Which biaxial strain in the (0001) plane brings the mean nearest-neighbour distance of Pt3Pb2TeS (R3m) to 2.542 Å, within 0.001 Å, can be answered with PET-MAD-S 1.6 calculations in UPET, and that is what was done here. The calculations can only be done at -1.5, -0.75, 0, +0.75 and +1.5 %, not at values in between.

A first calculation at -0.75 % comes out at 2.537 Å. The value is below the target. With only one run there is no way to know which direction helps, so a second calculation at +0.75 % follows and yields 2.528 Å. A linear estimate from the last two results points to roughly -1.58 %. Running at -1.5 %, the nearest setting to that, gives 2.542 Å. That meets the target within the tolerance, so we can stop here.